The aim here is to identify, among 10 films with (110) faces, a crystal whose electron affinity equals 1.72 eV within 0.10 eV. Candidates are calculated one after another with r2SCAN+rVV10 in VASP. These calculations start from structures that had already been relaxed with PBEsol. Previous calculations supply the following values of the band gap for the candidates.

| candidate | crystal structure | film | band gap (eV) |
|---|---|---|---|
| HfSiO4(110) | I4_1/amd | 11.6 Å | 5.120 |
| ReMoTe2S2(110) | Imm2 | 10.0 Å | 0.203 |
| Be3Te2Se(110) | – | 12 Å, Se at the surface | 2.020 |
| RbH(110) | rock salt | 8.4 Å | 2.717 |
| SiGe(110) | zinc blende | 5.9 Å, H-capped | 1.748 |
| ZrNF(110) | half-Heusler | 9.1 Å | 3.256 |
| ZnSnSb2(110) | I-42d | 4.4 Å | 0.633 |
| InAs(110) | – | 9 Å, As at the surface | 1.163 |
| AgCl(110) | rock salt | 15.4 Å | 1.376 |
| Pb4Se3S(110) | P4/mmm | 6.0 Å | 1.641 |

The choice is guided by a trend in earlier results for films with (110) faces: those with a larger band gap mostly show a smaller electron affinity. The first candidate is ZnSnSb2(110), for which the electron affinity comes out as 4.34 eV. To lower the result, the search moves to a larger band gap, selecting ZrNF(110) (3.256 eV). The value obtained is 1.78 eV. With this value, the crystal meets the target of 1.72 eV and the search is complete after two runs.